The target is a volume per atom of 22.62 Å³ for Ag3AsS3 (C2/c), with a tolerance of 0.01 Å³. The strain along [001] under uniaxial stress is varied, and each setting is calculated with SevenNet-0 in SevenNet 0.13.0. Only the values -3, -2, -1 and 0 % can be sampled in the calculations.

The starting point is 0 %. It gives 22.79 Å³. The value so far is too high. We know that stretching a crystal usually gives it more volume. The next run therefore used -1 %. It gave 22.69 Å³. A straight line through the last two runs reaches the target at about -1.7 %. The nearest available setting is -2 %, which gives 22.63 Å³. The result is within the tolerance, so the search stops. In total we made three runs.